# Finding the pressure that gives KScHf2O6 (Amm2) a chosen mean nearest-neighbour distance

The aim is to find the pressure for which KScHf2O6 (Amm2) has a mean nearest-neighbour distance of 2.0660 Å, with a tolerance of 0.0010 Å. Each run is a calculation with PET-MAD-S 1.6 in UPET. Keep in mind that runs exist for 0, 2.5, 5, 7.5 and 10 GPa only.

We start at 0 GPa, which gives 2.0827 Å. The value so far is too high. Since pressure usually brings the atoms closer together, the next run moves to 5 GPa, which gives 2.0718 Å.

A straight line through the last two runs reaches the target at about 7.7 GPa. The nearest setting available is 7.5 GPa, which gives 2.0666 Å. The target is reached at 7.5 GPa, where the value is 2.0666 Å. That took three runs altogether.